Target: an elastic constant C11 of 236.0 GPa, within 10.0 GPa. Candidates: 10 crystals that contain carbon. Method: PBE in the unnamed plane-wave code, one candidate at a time. The following table gives the known volume per atom of the candidates. All values are from earlier calculations.

```
candidate           volume per atom (Å³)
SiSn3C4 (P-43m)                     14.7
Ta5W2C7 (R-3m)                      11.0
CO2 (P4_12_12)                       7.8
TaC (P6_3mc)                        14.1
WMoC (I-4m2)                        12.5
Si9C (I-4m2)                        18.2
ScIn3C3 (P6_3/mmc)                  15.8
TiNb3C2N2 (P-6m2)                   10.7
Hf3NbC4 (Pm-3m)                     12.2
Hf3TiC2N2 (P4mm)                    11.7
```

The choice follows a trend seen in earlier results for crystals that contain carbon. When the volume per atom is larger, the elastic constant C11 is mostly lower.

We start with TiNb3C2N2. It gives 535.9 GPa. The result is above the target. Next is ScIn3C3, whose volume per atom is larger, at 15.8 Å³. It gives 234.2 GPa. This crystal meets the target of 236.0 GPa. The search ends here.